Screening crystals of space group P-3m1 that contain sulfur for a target band gap

Which of these 9 crystals of space group P-3m1 that contain sulfur has a band gap of 1.04 eV, within 0.10 eV? We calculate the band gap one candidate at a time, using G0W0@PBE in VASP 6.6.1. Before these calculations, the structures were relaxed with PBEsol. Candidates and their known mean atomic mass:

| candidate | mean atomic mass (u) |
|---|---|
| BaAg2S2 | 83.44 |
| LiGaS2 | 35.20 |
| Y2SO2 | 48.37 |
| K2BaS2 | 55.93 |
| La2SO2 | 68.38 |
| Na3LiS4 | 25.52 |
| CdPb2SeS2 | 111.65 |
| Pb3SeS2 | 127.45 |
| Bi2SO2 | 96.40 |

Earlier results for crystals of space group P-3m1 that contain sulfur show that a higher mean atomic mass mostly goes with a smaller band gap. This guides the choice.

Start: Bi2SO2, with a band gap of 2.06 eV. Too high. Next is a crystal with a higher mean atomic mass: Pb3SeS2, at 127.45 u. It gives 0.62 eV. A straight line through the last two results puts the target at a mean atomic mass of about 118.39 u. Of those left, CdPb2SeS2 comes nearest (111.65 u). It gives 0.99 eV. That matches the target of 1.04 eV. This is the crystal sought.